We look for a crystal among 9 crystals that contain chlorine whose minimum direct gap is 4.2 eV, within 0.1 eV. The minimum direct gap is calculated with r2SCAN+rVV10, using VASP 6.6.1, for one candidate after the other. We already have the mean atomic mass for all candidates, as listed below.

\begin{tabular}{lrr}
\hline
candidate & structure & mean atomic mass (u) \\
\hline
Rb2CaH2Cl2 & P4/mmm & 40.56 \\
Li2ClF & P4/mmm & 17.08 \\
CsGeCl3 & R3m & 62.38 \\
Cs2TeCl6 & Fm-3m & 67.35 \\
MoCl6 & Im-3m & 44.09 \\
CdCl2 & Ibam & 61.10 \\
Zn3Bi2S2Cl8 & C2/m & 64.12 \\
InCl & Cmcm & 75.13 \\
GeICl & Pnma & 78.33 \\
\hline
\end{tabular}

Among crystals that contain chlorine, earlier results suggest that the minimum direct gap is mostly smaller when the mean atomic mass is higher. The search makes use of this trend.

First, we calculate MoCl6. The result is 1.7 eV. Since the result is below the target, we look for a lower mean atomic mass. Li2ClF, at 17.08 u, gives 7.2 eV. Since the result is above the target, we look for a higher mean atomic mass. Rb2CaH2Cl2, at 40.56 u, gives 4.2 eV. The search ends here, as this crystal matches what we were looking for.